### Screening crystals of space group P-42m for a specified formation energy

Among 12 crystals of space group P-42m, a formation energy of -0.79 eV/atom (tolerance 0.02 eV/atom) is sought. Each candidate is calculated in turn with r2SCAN using the unnamed plane-wave code.

The mean atomic mass of each candidate is already known and is listed below.

| candidate | mean atomic mass (u) |
|---|---|
| InCuO | 65 |
| ZnAl2Te4 | 90 |
| NaInO | 51 |
| InAgO | 80 |
| InAuO | 109 |
| Ga2In2Sb3P | 96 |
| Sc2Ga5InN8 | 42 |
| Al2InBN4 | 29 |
| Ga2HgS4 | 67 |
| CaAl2Te4 | 86 |
| Li6WGeS8 | 35 |
| Al2InAsN4 | 37 |

The choice follows a trend seen in earlier results for crystals of space group P-42m: where the mean atomic mass is higher, the formation energy is mostly higher.

The first candidate is InAuO, with a calculated formation energy of -0.23 eV/atom. To bring the value down, NaInO is taken next, with a lower mean atomic mass of 51 u. It gives -0.80 eV/atom. It matches the target of -0.79 eV/atom. Search complete after two runs.